# The formation energy of crystals of three elements and a search for a set value

There are 13 crystals of three elements to choose from. We want one with a formation energy of −1.63 eV/atom, give or take 0.08 eV/atom. We calculate one candidate at a time with MACE-MPA-0 in MACE.

For each candidate, the mean nearest-neighbour distance is already known from earlier calculations. The table shows these values.

| candidate | structure | mean nearest-neighbour distance (Å) |
|---|---|---|
| ScGaN2 | R-3m | 2.180 |
| NaGaO2 | Pna2_1 | 1.980 |
| CdPb2Se3 | P-3m1 | 2.997 |
| Co3HgC | Pm-3m | 2.081 |
| ZnCoTe2 | R-3m | 2.690 |
| BaCO3 | P6_3/mmc | 1.596 |
| HoIr2Sn2 | I4/mmm | 2.758 |
| NiPtSi | Amm2 | 2.353 |
| Zn2TeSe | P-4m2 | 2.560 |
| Ti2ZnNi | P4/mmm | 2.641 |
| In2PO5 | P-1 | 1.785 |
| TaMo3N4 | P-3m1 | 2.172 |
| Hf2SiN4 | Imma | 2.012 |

Among crystals of three elements, a larger mean nearest-neighbour distance mostly goes with a higher formation energy. This is known from earlier results. It guided my choice.

We start with Hf2SiN4. The result is −1.24 eV/atom. That value is too high. We move to a smaller mean nearest-neighbour distance and take In2PO5, whose mean nearest-neighbour distance is 1.785 Å. The result is −2.02 eV/atom. We draw a straight line through the last two results. It meets the target at a mean nearest-neighbour distance of about 1.899 Å. The nearest remaining crystal is NaGaO2 (1.980 Å). Its result is −2.01 eV/atom. At this point no candidate is left to try in the expected range. The search rule and the earlier results put the mean nearest-neighbour distance of the wanted crystal between 1.980 Å and 2.012 Å. The closest we found was NaGaO2, at −2.01 eV/atom. The search ends without a crystal that fits.